## Searching crystals with the rock-salt structure for a target shear modulus

Which of 12 crystals with the rock-salt structure has a shear modulus of 11 GPa, within 2 GPa? We calculated the shear modulus with MACE-MPA-0+D3(BJ) in MACE, one candidate at a time. We list below the volume per atom of each candidate. The values come from earlier calculations.

```
candidate  volume per atom (Å³)
CdS                       20.05
SrO                       17.10
BaO                       21.29
BaS                       32.75
CaO                       13.70
KF                        19.14
BaSe                      35.94
MgS                       16.99
MgTe                      25.39
SrS                       26.84
ZnO                        9.95
CsF                       27.37
```

We guided the choice by a trend seen in earlier results for crystals with the rock-salt structure. Those with a larger volume per atom mostly show a lower shear modulus.

For BaO, the first candidate, the shear modulus is 36 GPa.

To lower the result, we chose CsF, whose volume per atom is larger (27.37 Å³). This gives 11 GPa.

Its value matches 11 GPa within the tolerance, so this crystal is the one we looked for.